# Search over share of Ba replaced by Sr for a chosen mean nearest-neighbour distance of Ba (bcc)

The question here is which share of Ba replaced by Sr brings the mean nearest-neighbour distance of Ba (bcc) to 4.1008 Å, within 0.0090 Å. I ran PET-OMAD-S in UPET to find it. The available runs cover 0, 25, 50, 75 and 100 % and nothing in between.

I start at 25 % and get 4.1801 Å. The value is too high. With a single run I cannot tell the direction, so I make a second run at 50 %, which gives 4.1575 Å. The value moved toward the target but not enough, so I try 100 %, further along. It gives 4.0479 Å. From a straight line through the last two runs I expect the target near 76 %, so I go to 75 %, the closest available. The result is 4.0965 Å. That is within the tolerance, so I ended the search here after four runs.